# Search over share of Sb replaced by As for a chosen transverse speed of sound of GaIn4Sb5 (Imm2)

Runs with MACE-MPA-0+D3(BJ) in MACE are used to find the share of Sb replaced by As at which GaIn4Sb5 (Imm2) reaches a transverse speed of sound of 1.995 km/s. A deviation of up to 0.008 km/s is accepted. Calculations are available only at 40, 60, 80 and 100 %.

Run 1 is at 60 % and gives 1.894 km/s. The target is higher than this. To learn which way to go, a second run is made at 80 %. It yields 1.970 km/s.

Further in the same direction lies 100 %. The run there gives 2.009 km/s. Between 80 % and 100 % there is no further setting. Their results enclose the target of 1.995 km/s. Neither lies within the tolerance. 100 % is closest, with 2.009 km/s. The target would be reached at about 93 % on a straight line.